Which of 8 iron-doped crystals has a maximum gap near the Fermi level of 0.949 eV, within 0.030 eV? To find out, the maximum gap near the Fermi level was calculated for one candidate after another with PBEsol in Quantum ESPRESSO.

Values of the distance to the site's neighbours from earlier calculations are available for all the candidates and are listed in the table.

```
candidate   crystal structure                                                             defect  mean distance to neighbours (Å)
MoSe2                       –                                  Fe-doped, sheet, cell of 36 atoms                             2.40
Li2CrF6              P4_2/mnm                                         Fe-doped, cell of 36 atoms                             1.87
MoS2                        –                                  Fe-doped, sheet, cell of 36 atoms                             2.27
LaNbSi2O8               I-4m2                                         Fe-doped, cell of 48 atoms                             1.73
BaTiO3                   Pmm2  Fe-doped, −3% biaxial strain in the (100) plane, cell of 40 atoms                             1.96
MgMnO2                   C2/m                                         Fe-doped, cell of 32 atoms                             2.17
ZrTi2Pb3O9                 Pm                                         Fe-doped, cell of 30 atoms                             1.95
Sr2NiMoO6                I4/m                                         Fe-doped, cell of 40 atoms                             2.01
```

Among iron-doped crystals, previous results show that the maximum gap near the Fermi level is mostly smaller where the distance to the site's neighbours is larger, so the choice was guided by the distance to the site's neighbours.

1. The search started with Fe-doped MgMnO2, giving a maximum gap near the Fermi level of 0.397 eV.
2. The result falls short of the target, so Fe-doped Li2CrF6 was chosen for its smaller distance to the site's neighbours (1.87 Å). It gives 1.590 eV.
3. A linear estimate based on the last two results suggests a distance to the site's neighbours of about 2.03 Å. Of the remaining crystals, Fe-doped Sr2NiMoO6 (2.01 Å) lies nearest to this, and its result is 0.240 eV.
4. Based on a straight line through the last two results, the distance to the site's neighbours needed is about 1.94 Å. The closest remaining candidate is Fe-doped ZrTi2Pb3O9 (1.95 Å), giving 0.957 eV.

As this falls within the tolerance, this crystal is the one sought, and no further crystals were examined.